Search over pressure for a target minimum direct gap of CsKICl (P4/mmm)

For CsKICl (P4/mmm), the question was at which pressure its minimum direct gap would equal 4.277 eV, within 0.004 eV. It was answered with WC calculations run in SIESTA 5.4.2. The calculations could be set up only at the following settings: 0, 0.5, 1 and 2 GPa.

The search began at 0 GPa, which gave 4.222 eV.

The value from the first run, made at the edge of the available settings, was too low. This left settings on one side only. 1 GPa came next and gave 4.275 eV. This met the target within the tolerance. In all, two runs were made.